## Adjustment of biaxial strain in the (10-10) plane to reach a chosen minimum direct gap for AlInS3 (P6_3/mmc)

At which biaxial strain in the (10-10) plane the minimum direct gap of AlInS3 (P6_3/mmc) reaches 1.084 eV, within 0.010 eV, is determined below by a series of PBEsol calculations in Quantum ESPRESSO. The available runs are restricted to the settings -2, -1, 0, +1 and +2 %.

The first run, at 0 %, gives 1.150 eV.

As the value is too high and its dependence on the setting is not yet known, the next run is placed at +1 %. It gives 1.081 eV.

The result agrees with the target of 1.084 eV within the tolerance, so no further run is needed.

An interpolation between the runs gives about +0.96 % for exactly 1.084 eV.